Target band gap in crystals that contain gallium

We search 12 crystals that contain gallium for a band gap of 1.662 eV, within 0.070 eV. One candidate is calculated at a time, with rSCAN in GPAW. Before these calculations, all structures had been relaxed with PBE.

Known mean atomic mass of each candidate:

```
candidate   structure  mean atomic mass (u)
CaGa2Sb2         R-3m                 84.61
Ga3SbAsP         P3m1                 72.80
GaP          wurtzite                 50.35
GaIn2As3           Cm                 87.35
GaInAs2         P-4m2                 83.60
AlGaInN3         P3m1                 42.26
GaCuAsCl   I2_12_12_1                 60.91
GaInTe2          I222                109.94
GaInN2           R-3m                 53.14
V3Ga            Pm-3n                 55.64
Al3Ga2BN6        P3m1                 26.27
Ga3AsP2          P3m1                 57.67
```

In earlier results for crystals that contain gallium, the mean atomic mass and the band gap mostly move in opposite directions. A higher mean atomic mass points to a smaller band gap. This guides the search.

First candidate: GaIn2As3. Result: 0.000 eV. Too low. We pick a candidate with a lower mean atomic mass, GaP (50.35 u). The result is 1.663 eV. This is the crystal the search looked for.